I ask at which strain along [11-20] under uniaxial stress the mean nearest-neighbour distance of Si4Ge (R3m) reaches 2.3562 Å, within 0.0007 Å, and answer it with Tersoff calculations in LAMMPS. Only the settings -2.25, -1.5, -0.75 and 0 % are open to calculation.

A first calculation at -2.25 % yields 2.3547 Å.

With the value too low at this point, I use the fact that stretching a crystal usually moves its atoms apart. Accordingly I run -1.5 % next, which gives 2.3580 Å. I end the search without a match. Between -2.25 % and -1.5 %, two neighbouring settings, the result passes 2.3562 Å, yet both fall outside the tolerance. Of the two, -2.25 % comes closest with 2.3547 Å. Interpolating linearly, I place the target at about -1.91 %.